Searching films that contain tungsten for a target surface energy

11 films that contain tungsten are candidates. Target surface energy: 1.742 J/m², within 0.100 J/m². Each is calculated in turn with PBEsol in Quantum ESPRESSO.

Each candidate already has a calculated mean nearest-neighbour distance, listed below.

| candidate | crystal structure | film | mean nearest-neighbour distance (Å) |
|---|---|---|---|
| CaWO4(101) | I4_1/a | 9.5 Å | 1.8817 |
| NbWC2(110) | P4/mmm | 4.4 Å | 2.0927 |
| Nb2RuWN3(100) | Imm2 | 6.3 Å | 2.0636 |
| TaW2(001) | Fmmm | 13.5 Å | 2.7115 |
| WSiGe(100) | I4mm | 4.9 Å | 2.5117 |
| WO3(100) | P4/ncc | 5.3 Å | 1.7575 |
| Ti2NbW3C6(010) | C2/m | 9.2 Å | 2.1016 |
| HfWN2(10-10) | P-3m1 | 5.0 Å | 2.0865 |
| Ta2W3(010) | Fmmm | 6.8 Å | 2.7173 |
| W5Mo2(110) | C2/m | 4.3 Å | 2.4841 |
| WMo2Si2Ge4(001) | C2/m | 6.2 Å | 2.5798 |

For films that contain tungsten, earlier results link a larger mean nearest-neighbour distance mostly to a higher surface energy, which guides the next choice.

Run 1 is W5Mo2(110), with surface energy at 3.559 J/m². To bring the result down, CaWO4(101) was tried, having a smaller mean nearest-neighbour distance of 1.8817 Å. It gives 0.619 J/m². The last two results, joined by a straight line, reach the target at a mean nearest-neighbour distance of approximately 2.1118 Å. The next candidate is therefore Ti2NbW3C6(010) (2.1016 Å), giving 3.164 J/m². By a straight line through the last two points, the target lies near 1.9787 Å in mean nearest-neighbour distance. Nb2RuWN3(100) (2.0636 Å) is nearest and gives 1.822 J/m². It is within tolerance, so this is the crystal sought.